# Selection of a crystal with a target lattice thermal conductivity at 300 K from crystals of space group Imm2

Which of 12 crystals of space group Imm2 has a lattice thermal conductivity at 300 K of 27.15 W/(m K), within 1.00 W/(m K)? The candidates are calculated one by one with PBEsol in VASP 6.6.1. For each candidate, the transverse speed of sound has been obtained in earlier calculations. These values are as follows.

```json
[
  {"candidate": "Al3AsPN", "transverse speed of sound (km/s)": 3.9},
  {"candidate": "In5Sb3As2", "transverse speed of sound (km/s)": 2.0},
  {"candidate": "Ga3Sb2P", "transverse speed of sound (km/s)": 2.6},
  {"candidate": "Cd3Te2Se", "transverse speed of sound (km/s)": 1.6},
  {"candidate": "Cd2HgS3", "transverse speed of sound (km/s)": 1.7},
  {"candidate": "AlGaInP3", "transverse speed of sound (km/s)": 3.3},
  {"candidate": "In3Sb2P", "transverse speed of sound (km/s)": 2.1},
  {"candidate": "Si9Ge", "transverse speed of sound (km/s)": 4.8},
  {"candidate": "Cd3TeSeS", "transverse speed of sound (km/s)": 1.7},
  {"candidate": "Ga5As4P", "transverse speed of sound (km/s)": 3.0},
  {"candidate": "GaInBP3", "transverse speed of sound (km/s)": 3.5},
  {"candidate": "Ga2Se2S", "transverse speed of sound (km/s)": 2.1}
]
```

Among crystals of space group Imm2, a higher transverse speed of sound has mostly gone with a higher lattice thermal conductivity at 300 K in earlier results, and the search makes use of this.

The first candidate is Si9Ge, whose lattice thermal conductivity at 300 K comes out as 49.51 W/(m K). With the value too high, AlGaInP3 is chosen next for its lower transverse speed of sound of 3.3 km/s. Its result is 31.89 W/(m K). A straight line through the last two results puts the target at a transverse speed of sound of about 2.9 km/s. Of the remaining candidates, Ga5As4P comes nearest (3.0 km/s), and it gives 27.58 W/(m K). This crystal is the one looked for, and no further candidates need to be examined.